Tuning the volume per atom of AlN (wurtzite) through the biaxial strain in the (0001) plane

For AlN (wurtzite), we look for the biaxial strain in the (0001) plane that brings the volume per atom to 10.688 Å³, allowing a deviation of 0.020 Å³, and we do so by running PET-OMat-S+D3(BJ) calculations in UPET. In answering this, we are restricted to the settings at which a run can be made, namely -1, 0, +1 and +2 %.

Starting at +1 %, we obtain 10.553 Å³. We know that stretching a crystal usually gives it more volume. With the current value too low, this points us toward +2 %, and the run there gives 10.695 Å³. That falls within the tolerance, so no further runs are needed, and the search is complete after two runs.